The question is which of 15 crystals of space group Cm has a mean nearest-neighbour distance of 2.3352 Å, within 0.0200 Å. The mean nearest-neighbour distance is calculated with r2SCAN+rVV10 in the unnamed plane-wave code, one candidate after the other.

The mean atomic mass is already known for each candidate:

| candidate | mean atomic mass (u) |
|---|---|
| Mo2Te3S | 101.13 |
| W4TeSe7 | 117.98 |
| Hf6CoNi3Si6 | 92.15 |
| ZnBe3Te2SeS | 57.33 |
| Sc4Te2Se3S | 70.40 |
| In6TeSe3S2 | 93.13 |
| WMoTe4 | 131.70 |
| LaTa2AlS8 | 65.36 |
| LaScTa2S8 | 66.85 |
| Y2SiSnO7 | 39.69 |
| Co4SiGe3 | 60.21 |
| Hf6Co3NiSi6 | 92.18 |
| PtSn2Se3S3 | 85.07 |
| Nb4Te5S3 | 92.15 |
| NbMoS4 | 52.85 |

Earlier results for crystals of space group Cm show that those with a higher mean atomic mass mostly have a larger mean nearest-neighbour distance. This guides the choice.

Candidate 1 is Y2SiSnO7, with a result of 1.8426 Å.

This falls short. The next candidate, Mo2Te3S, has a higher mean atomic mass of 101.13 u. Its result is 2.5631 Å.

A linear estimate from the last two results gives a mean atomic mass of about 81.70 u. The closest remaining candidate is PtSn2Se3S3, at 85.07 u. The result is 2.5191 Å.

Above the target, so we move to a lower mean atomic mass. LaTa2AlS8 has 65.36 u and gives 2.3284 Å.

This crystal is the match. The search took four runs.